Target: a density of states near the Fermi level of 0.573 states/eV per atom for NiPtAsI (P3m1), with a tolerance of 0.008 states/eV per atom. We vary the pressure and calculate each case with PBE in VASP 6.6.1. The settings we can actually compute are 0, 2, 4, 6 and 8 GPa, and no others.

We start at 0 GPa and get 0.621 states/eV per atom. The first run used an end of the available range and gave a value above the target. Only settings on one side remain, so 2 GPa is run next. It gives 0.594 states/eV per atom. From the last two runs, a straight line gives about 3.6 GPa. Closest available is 4 GPa, which gives 0.574 states/eV per atom. This is close enough to 0.573 states/eV per atom, within the tolerance. The search ends after three runs.